## Selection among crystals of three elements by maximum zone-centre phonon frequency without LO shift

A crystal with a maximum zone-centre phonon frequency without LO shift of 138 cm⁻¹ within 20 cm⁻¹ is sought among 16 crystals of three elements. The calculations, performed one candidate at a time, employ PBEsol in the unnamed plane-wave code. The following table gives the volume per atom of the candidates, taken from previous calculations.

| candidate | structure | volume per atom (Å³) |
|---|---|---|
| NaCuSi | P6_3/mmc | 19.55 |
| CuAgSn | R-3m | 18.79 |
| Ga6Sb5P | Pmm2 | 26.99 |
| GaInSb2 | P3m1 | 31.55 |
| TiPtSi | Pnma | 14.54 |
| SrVPb2 | I4/mmm | 27.94 |
| CuAu2Sn3 | R-3c | 21.23 |
| HfSnO4 | F-43m | 29.42 |
| BaPtSb | P-6m2 | 28.79 |
| Hf3C2N | P-3m1 | 11.99 |
| BaSrTe2 | R-3m | 38.86 |
| Sc3Ga2N5 | Immm | 10.47 |
| Ba3Tl2O6 | I4/mmm | 18.09 |
| TiAl5Rh | P4/mmm | 15.87 |
| ZrVC2 | P-6m2 | 12.72 |
| InAg6Sn | P4/mmm | 17.97 |

Earlier results for crystals of three elements show that those with a larger volume per atom mostly have a lower maximum zone-centre phonon frequency without LO shift. This tendency guides the choice of candidates. The search starts with TiAl5Rh, which gives 363 cm⁻¹. With the result too high, CuAu2Sn3 is selected for its larger volume per atom (21.23 Å³). Its calculated value is 207 cm⁻¹. Drawing a straight line through the last two points, the target corresponds to a volume per atom near 23.60 Å³. Of those left, Ga6Sb5P is closest at 26.99 Å³, and its result is 333 cm⁻¹. The result for Ga6Sb5P moved away from the target, contrary to the rule of thumb, indicating that the volume per atom is not the only factor. The search continues. With the result too high, GaInSb2 is selected for its larger volume per atom (31.55 Å³). Its calculated value is 204 cm⁻¹. The value lies above the target. The next candidate, BaSrTe2, has a larger volume per atom of 38.86 Å³ and gives 134 cm⁻¹. This crystal is therefore the one sought, and the search ends after five runs.